The target is a minimum direct gap of 7.507 eV for SiO2 (rutile), within 0.020 eV. The setting to vary is biaxial strain in the (001) plane. Each run uses HSE06@PBE in GPAW 26.7.0. The structures came from an earlier relaxation. That relaxation used PBEsol. The settings at which a calculation may be performed are restricted to -0.8, 0, +0.8 and +1.6 %.

The first result is 7.378 eV. It comes from the run at +0.8 %. Too low so far. One point cannot show the trend. The next run is at -0.8 %, and it gives 7.668 eV. A straight line through the last two runs reaches the target at about +0.09 %. The nearest available setting is 0 %. It gives 7.516 eV. This is within the tolerance. The search ends here.